# Memo: pressure needed to reach a target mean nearest-neighbour distance for KNO3 (R3m)

Question: at which pressure does the mean nearest-neighbour distance of KNO3 (R3m) reach 1.547 Å, within 0.003 Å? Calculations with PBEsol in CP2K 2026.2 are used to answer it. Only the following settings can be checked: 0, 4, 8 and 16 GPa.

Starting at 0 GPa yields 1.571 Å.

The value so far is too high. Since pressure usually brings the atoms closer together, the next run moves to 8 GPa, which gives 1.535 Å.

The next setting comes from a straight line through the last two runs, which hits the target at roughly 5.3 GPa. Nearest available is 4 GPa, with 1.549 Å.

That is within tolerance of the target, so the search stops here.